### Screening crystals that contain sulfur for a specified shear modulus

Candidates: 11 crystals that contain sulfur. Target: a shear modulus of 13.5 GPa, within 0.7 GPa. Method MACE-MPA-0+D3(BJ), code MACE, one candidate per run. The table lists the formation energy of every candidate, taken from earlier calculations.

\begin{tabular}{lrr}
\hline
candidate & structure & formation energy (eV/atom) \\
\hline
Hg7Te5S2 & Cm & -0.111 \\
Ga8Te3Se3S2 & P3m1 & -0.492 \\
GaCu2BS4 & I-4 & -0.545 \\
In2CdSe3S & P1 & -0.592 \\
LaYS3 & P3m1 & -2.195 \\
ZrPtS4 & P2/m & -0.921 \\
Hg3SeS2 & C2 & -0.208 \\
Mg2Pb3SeS4 & R3m & -0.928 \\
Sb2SeSI2 & Pmn2\_1 & -0.533 \\
VSnS4 & P3m1 & -0.645 \\
HfSn3Se3S5 & Pm & -0.758 \\
\hline
\end{tabular}

Among crystals that contain sulfur, a higher formation energy mostly goes with a lower shear modulus, according to earlier results. The search uses this.

First calculated: Ga8Te3Se3S2, at 18.9 GPa.

To bring the value down, Hg7Te5S2 is taken next, with a higher formation energy of -0.111 eV/atom. It gives 11.7 GPa.

The straight line through the last two results reaches the target at a formation energy of about -0.206 eV/atom, and Hg3SeS2 (-0.208 eV/atom) is closest among those left. It gives 13.5 GPa.

This crystal meets the criterion, so no further candidates are checked.